# Searching over the strain along [110] under uniaxial stress for a target density in CaC2 (I4/mmm)

For CaC2 (I4/mmm), which strain along [110] under uniaxial stress gives a density of 2.21 g/cm³, to within 0.01 g/cm³? Calculations with PW91, run in VASP 6.6.1, will tell us. The set of available settings is limited to -3, -1.5, 0, +1.5 and +3 %.

A first run at +1.5 % yields 2.18 g/cm³.

The value so far is too low. Since stretching a crystal usually lowers its density, the next setting should be 0 %, which gives 2.20 g/cm³. This result is close enough to the target, so no further runs are needed.